Calculations with PBE in GPAW are used to find the pressure that brings the lattice parameter a of Sr2TiO4 (I4/mmm) to 3.88 Å within 0.01 Å. Calculations are available only at the following settings: 0, 5, 10 and 15 GPa.

At 0 GPa, the initial run gives 3.93 Å. The value so far is too high. Since pressure usually shortens the lattice parameters, the next run uses 10 GPa, which gives 3.84 Å.

A linear estimate from the last two runs places the target near 5.6 GPa. The run is therefore made at 5 GPa, the closest available setting, and gives 3.88 Å. The result agrees with the target of 3.88 Å within the tolerance, so no further runs are needed.